## Pressure as a means to set the mean nearest-neighbour distance of Ta2Nb3N5 (C2/m)

This section finds the pressure at which Ta2Nb3N5 (C2/m) has a mean nearest-neighbour distance of 2.1648 Å, within 0.0008 Å. The runs use SevenNet-l3i5 in SevenNet 0.13.0. The calculations cover only the settings 0, 4, 8, 12 and 16 GPa.

The first run, at 0 GPa, gives 2.1670 Å. The result so far is too high. Since pressure usually brings the atoms closer together, the next setting is 8 GPa. It gives 2.1564 Å.

Between 0 GPa and 8 GPa, the value passes the target. So 4 GPa is tried next. It gives 2.1629 Å. The settings 0 GPa and 4 GPa are neighbours. The target of 2.1648 Å lies between their results. Neither result is within the tolerance. The closest is 4 GPa, with 2.1629 Å. A straight line between the two results reaches the target at about 2.1 GPa.